The task is to find, among 11 films with (11-20) faces, a crystal whose ionisation energy is 5.670 eV, allowing a deviation of 0.100 eV. We calculate the candidates one after another with LDA in SIESTA. Before these calculations were made, the structures were relaxed with PBE.

The following table gives the band gap for every candidate. These values were obtained in earlier calculations.

```
candidate         crystal structure    film  band gap (eV)
Al2InSb3(11-20)                P3m1   6.7 Å          0.186
K4BeAsP(11-20)                  R3m   8.5 Å          0.190
AlGaAsN(11-20)                  R3m   7.1 Å          0.780
InAs(11-20)                wurtzite   8.7 Å          1.000
Li2NbBiO6(11-20)                R-3  10.5 Å          0.688
ZnSiN2(11-20)                   R3m   4.6 Å          1.030
LiNbO3(11-20)                   R3c   5.2 Å          3.425
GaAlN2(11-20)                   R3m   6.3 Å          1.991
LiTaO3(11-20)                   R3c   7.8 Å          2.899
ScAlN2(11-20)                  P3m1   5.0 Å          1.740
CaGaGeH(11-20)                 P3m1   8.3 Å          0.611
```

It helps to know a trend seen in earlier results for films with (11-20) faces: a larger band gap usually comes with a higher ionisation energy. We rely on this trend when picking candidates.

We begin with GaAlN2(11-20). Its ionisation energy comes out as 6.015 eV.

The result lies above the target. We therefore turn to ZnSiN2(11-20), which has a smaller band gap of 1.030 eV, and obtain 5.708 eV.

This crystal meets the target within the tolerance, which concludes the search.